**Finding the strain along [010] under uniaxial stress that gives Li2TaNbO6 (C2) the right mean nearest-neighbour distance**

At what strain along [010] under uniaxial stress does Li2TaNbO6 (C2) arrive at a mean nearest-neighbour distance of 2.008 Å, give or take 0.001 Å? The search below answers this with MACE-MPA-0+D3(BJ) calculations in MACE 0.3.16. Runs are available at -2, -1, 0, +1 and +2 % and at no other settings.

A first calculation at 0 % yields 2.001 Å.
Since the value is too low and the direction is not yet known, a second run is made at +2 %. It yields 1.994 Å.
A linear estimate from the last two runs points to roughly -2.0 %, so the next run uses the nearest available setting, -2 %, and yields 2.008 Å.
This result is close enough to the target of 2.008 Å, and the search stops.

For reference, all of these runs are collected here in the sequence in which they were made.

```json
[
  {"strain (%)": 0, "mean nearest-neighbour distance (Å)": 2.001},
  {"strain (%)": 2, "mean nearest-neighbour distance (Å)": 1.994},
  {"strain (%)": -2, "mean nearest-neighbour distance (Å)": 2.008}
]
```